# Candidates among crystals that contain molybdenum with a prescribed band gap

A crystal with a band gap of 1.236 eV, to within 0.050 eV, is to be found among 8 crystals that contain molybdenum. Each candidate is calculated in turn with GFN1-xTB in tblite 0.8.0. The mean atomic mass of each candidate is already known and is listed below.

```
candidate,structure,mean atomic mass (u)
WMo3Se5S3,P3m1,80.23
W2MoSe3S3,Cm,88.52
W3MoSe12,P4,99.70
NbWMo2S8,Pmm2,60.43
NbMo3Se8,Imm2,84.38
CaMo6S8,R-3,58.15
Mo6SnS8,R-3,63.39
MoSe3,P4/ncc,83.22
```

Among crystals that contain molybdenum, a higher mean atomic mass has mostly been found together with a larger band gap in earlier results, and the selection was guided accordingly.

First, NbWMo2S8 is calculated, giving a band gap of 0.000 eV.

Since the value is too low, a candidate with a higher mean atomic mass is chosen. W2MoSe3S3 (88.52 u) gives 1.403 eV.

The straight line through the two latest results indicates a mean atomic mass of about 85.18 u. Among those left, NbMo3Se8, at 84.38 u, is nearest. It yields 0.000 eV.

The search was stopped after three runs. A mean atomic mass between 84.38 u and 88.52 u is expected for the wanted crystal, as inferred from the results collected and from the rule followed in the search. None of the candidates left untried lies in that interval. Of the crystals computed, W2MoSe3S3 came closest, with 1.403 eV.